**Determination of the pressure at which In2Si2O7 (C2/m) attains a target lattice parameter c**

Calculations with PBEsol in VASP were used to find the pressure that brings the lattice parameter c of In2Si2O7 (C2/m) to 4.678 Å within 0.005 Å. The computed settings are restricted to 0, 3, 6 and 12 GPa.

The search starts at 3 GPa, with a result of 4.703 Å. It is known that pressure usually shortens the lattice parameters. As the value so far is too high, the next run used 6 GPa and yielded 4.678 Å. This meets the target within the tolerance, so the search terminates.